# The volume per atom of Cs2RbF3 (I4/mmm) versus the biaxial strain in the (110) plane, and where it meets the target

Using PBE in VASP, I searched for the biaxial strain in the (110) plane at which Cs2RbF3 (I4/mmm) has a volume per atom of 26.65 Å³, within 0.07 Å³. Settings other than -1.2, 0, +1.2 and +2.4 % could not be run, so only those values are covered.

I began at 0 % and got 27.08 Å³. The value so far is too high. Since stretching a crystal usually gives it more volume, the next setting to try is -1.2 %, which gave 26.63 Å³. That is within tolerance of the target, so the search stops here. To hit 26.65 Å³ exactly, interpolation between runs suggests about -1.15 %.